The task is to find the biaxial strain in the (001) plane that brings the mean nearest-neighbour distance of SiGeO4 (Cmmm) to 1.815 Å, within 0.001 Å. Calculations with SevenNet-l3i5+D3(BJ) in SevenNet 0.13.0 answer it. We restrict the search to 0, +1, +2 and +3 %, since the setup allows runs at these settings only.

At +2 %, the first calculation yields 1.821 Å.

The last run leaves the value too high. It is known that stretching a crystal usually moves its atoms apart. Accordingly, the next run takes +1 %, giving 1.815 Å. The value is close enough to 1.815 Å, so no further runs follow.